Calculations with PBE, run in CP2K, are used here to find the biaxial strain in the (0001) plane that brings the volume per atom of HfN (NiAs type) to 11.238 Å³ within 0.030 Å³. Here the choice is restricted: a run can be set up at -3, -2, -1 and 0 %, but nowhere else.

The search opens at 0 %, with a result of 11.594 Å³. It is well established that stretching a crystal usually gives it more volume. Given that the current value is too high, -1 % is the natural next choice, and it yields 11.411 Å³. A straight line through the last two runs reaches the target at about -1.9 %. The nearest available setting is -2 %, which gives 11.237 Å³. With that, the target of 11.238 Å³ is met within the tolerance after three runs.